Goal: a density of 3.091 g/cm³ for SiC (wurtzite), within 0.006 g/cm³, by choice of biaxial strain in the (11-20) plane. The runs are done with PBEsol in the unnamed plane-wave code. The calculations can be set up for the following settings and no others: 0, +0.8, +1.6 and +2.4 %.

The first run, at 0 %, gives 3.220 g/cm³. The value so far is too high. Since stretching a crystal usually lowers its density, the next run uses +1.6 %. It gives 3.134 g/cm³. The last two runs define a line that meets the target near +2.40 %. Running at +2.4 %, the nearest setting, gives 3.091 g/cm³. The result lies within the tolerance, and the target of 3.091 g/cm³ is met after three runs.